Calculations with PBEsol in GPAW are used to locate the biaxial strain in the (11-20) plane at which the band gap of Si (P6_3/mmc) reaches 0.22 eV to within 0.01 eV. Runs are limited to 0, +1, +2 and +3 %, and no intermediate settings are available.

We begin at 0 %, which gives 0.45 eV.

At the extreme setting used first, the value was too high. Settings on one side are therefore the only ones left, and +1 % was tried next. It gave 0.37 eV.

A linear estimate from the last two results places the target near +2.9 %. We therefore run at +3 %, the closest available setting, and obtain 0.22 eV.

The result is within the tolerance of the target value, so no further runs are needed.